The question was which biaxial strain in the (0001) plane gave Al2SbP (R3m) a density of 3.562 g/cm³, within 0.008 g/cm³. It was answered with calculations using PBEsol in VASP 6.6.1. Runs were possible only at the following settings: -1.6, -0.8, 0, +0.8 and +1.6 %.

A first calculation was made at 0 %. The result was 3.485 g/cm³.

The run left the value too low. As stretching a crystal usually lowers its density, the setting was moved to -0.8 %, and the result was 3.525 g/cm³.

The last two runs, joined by a straight line, pointed to about -1.54 %. At -1.6 %, the closest available setting, the result was 3.566 g/cm³.

This was within the tolerance of the target, and the search ended after three runs.